The question was at which biaxial strain in its plane the film height of Bi2TeSe2 (single layer) reached 7.45 Å, within 0.01 Å. We answered it with RPBE+D3 calculations in GPAW. Runs were possible only at -1.6, -0.8, 0, +0.8 and +1.6 %.

A first run at −0.8 % came out at 7.39 Å. That was too low. One run did not show which way to go, so we tried −1.6 %. It gave 7.45 Å. The target of 7.45 Å was met at −1.6 %, with 7.45 Å. That took two runs.